For SiC (Pnnm), the pressure is varied until the volume per atom comes to 10.175 Å³, within 0.040 Å³. The calculations use PBE+D3(BJ) in CP2K 2026.2. Runs are possible at 0, 4, 8, 12 and 16 GPa only.

A first calculation at 0 GPa yields 10.730 Å³. The current value is too high. Since pressure lowers the volume per atom, the next run uses 4 GPa, which gives 10.530 Å³. The last two results, joined by a straight line, reach the target at about 11.1 GPa. At 12 GPa, the nearest available setting, the result is 10.178 Å³. That meets the target of 10.175 Å³. Search complete.